Our task is to find the share of Si replaced by Ta at which SiGe (zinc blende) has a density of 5.02 g/cm³, within 0.20 g/cm³. We shall do this by running BEEF-vdW calculations in VASP. Runs are possible at 0, 25, 50, 75 and 100 %, and at no other settings in between or beyond these.

A first run at 0 % returns 3.79 g/cm³. Our first run sat at one end of the range of settings, and the value it gave was too low. The only way forward is towards the other end, so we try 25 % next and obtain 4.91 g/cm³. This lies within the tolerance, so the search is finished after two runs.